Target: an effective electron mass of 2.505 mₑ within 0.005 mₑ for NaBH8O7 (P-1). Variable: biaxial strain in the (001) plane. Calculations: PBE+D3(BJ), VASP. Runs can be made only at -1, 0, +1 and +2 %.

At 0 %, the first run gives 2.529 mₑ. The result exceeds the target. To find the direction, a second run is made at +1 %, giving 2.507 mₑ. This is within the tolerance, and the search ends.